# Picking one of the crystals that contain tungsten by its formation energy

The task is to find, among 10 crystals that contain tungsten, a crystal whose formation energy is 0.206 eV/atom within 0.020 eV/atom. The calculations use PBEsol in VASP 6.6.1. They are done one candidate at a time. For each candidate, earlier calculations provide the volume per atom. These values are collected below.

| candidate | structure | volume per atom (Å³) |
|---|---|---|
| NbCo6W | P-6m2 | 11.29 |
| Ga4W | Immm | 16.83 |
| NiWPb2O6 | Fm-3m | 12.30 |
| ZrHfW2Si4 | Pm | 15.40 |
| TiWC2 | Pmm2 | 10.43 |
| TiTaW2 | P4/mmm | 16.07 |
| W3P | I-42m | 14.43 |
| PtIrW2 | Pmm2 | 14.88 |
| WMo3 | Fm-3m | 15.44 |
| TaW | Cmm2 | 16.56 |

We know something from earlier results. In crystals that contain tungsten, the formation energy is mostly higher when the volume per atom is larger. The search uses this.

The search begins with ZrHfW2Si4, which gives −0.415 eV/atom.

The last result is too low. So the next candidate has a larger volume per atom: Ga4W, at 16.83 Å³. It gives 0.205 eV/atom.

This is the crystal we wanted. No further candidates are needed.